## Strain along [11-20] under uniaxial stress required for a given volume per atom in CoRh (R-3m)

Task: find the strain along [11-20] under uniaxial stress at which CoRh (R-3m) has a volume per atom of 12.95 Å³ (tolerance 0.01 Å³). Calculations are run with PBE in GPAW. Only the settings -1, 0, +1 and +2 % are available for calculation.

At 0 %, 12.89 Å³ is obtained.

Because stretching a crystal usually gives it more volume, and the value obtained so far is too low, the search was moved to +1 %. This run gave 12.95 Å³.

This meets the target of 12.95 Å³ within the tolerance. No further runs were made.